Which of 12 crystals of space group Pmmm that contain boron has a Young's modulus of 488.45 GPa, within 6.00 GPa? To answer this, the candidates are calculated one at a time with PET-OMat-S in UPET 0.3.1. The following table collects known values. It lists the formation energy of each candidate, as found in earlier calculations.

```
candidate  formation energy (eV/atom)
Ti2TaNbB8                     -0.8831
MnMoB4                        -0.2748
TiAlB4                        -0.5129
HfAlB4                        -0.4456
ZrAlB4                        -0.4441
Zr2TaMoB8                     -0.7409
Zr2MnMoB8                     -0.6140
ScAlB4                        -0.4575
Zr2TiMoB8                     -0.8356
Zr2NbMoB8                     -0.7441
NbAlB4                        -0.3280
VMnB4                         -0.4953
```

Earlier work on crystals of space group Pmmm that contain boron gives a rule. A higher formation energy mostly means a lower Young's modulus. The search follows this rule.

The first calculation is for Zr2NbMoB8. Its Young's modulus is 474.45 GPa. The result is too low. The next candidate is Zr2TiMoB8, with a lower formation energy of -0.8356 eV/atom. It gives 492.30 GPa. This crystal fits. Two runs were made in all.